At which biaxial strain in the (001) plane does the density of Si2GeSn (Cm) reach 4.149 g/cm³, within 0.005 g/cm³? This section answers the question with SevenNet-0 calculations in SevenNet 0.13.0. Calculations are available at -1, -0.5, 0, +0.5 and +1 % and at no other settings.

We start at 0 %. This gives 4.173 g/cm³. At this point the value is too high. It is known that stretching a crystal usually lowers its density, so the search moves to +1 %. The result there is 4.119 g/cm³. A straight line through the last two runs reaches the target at about +0.44 %. The nearest available setting is +0.5 %, which gives 4.146 g/cm³. This is within the tolerance, so the search ends after three runs.